A crystal with the wanted minimum direct gap among crystals that contain aluminium

Which of these 11 crystals that contain aluminium has a minimum direct gap of 2.5 eV, within 0.1 eV? I calculated the minimum direct gap one candidate at a time with AM05 in VASP 6.6.1. Structures: relaxed earlier with PBEsol, then used as they were.

The mean atomic mass is already known for each candidate:

| candidate | structure | mean atomic mass (u) |
|---|---|---|
| YAlGa2N4 | Pm | 38.9 |
| AlAsN2O | Cc | 29.2 |
| ScZnAlO4 | R3m | 28.8 |
| AlAs | wurtzite | 51.0 |
| ScAlGa4In2O12 | P1 | 38.6 |
| AlInO3 | R3c | 38.0 |
| AlGa2BN4 | Cm | 29.2 |
| Al2BN3 | P6_3mc | 17.8 |
| AlIn2BN4 | Cm | 40.4 |
| Al2AsP | P3m1 | 40.0 |
| AlGaIn2N4 | P2_1 | 47.8 |

Past results on crystals that contain aluminium point one way. A higher mean atomic mass usually comes with a smaller minimum direct gap, and that helps decide what to try.

1. The first run is for AlGa2BN4: 2.9 eV.
2. That's too high, so next is a crystal with a higher mean atomic mass: AlInO3, at 38.0 u. It gives 2.5 eV.

This crystal fits the target of 2.5 eV. The search ends here.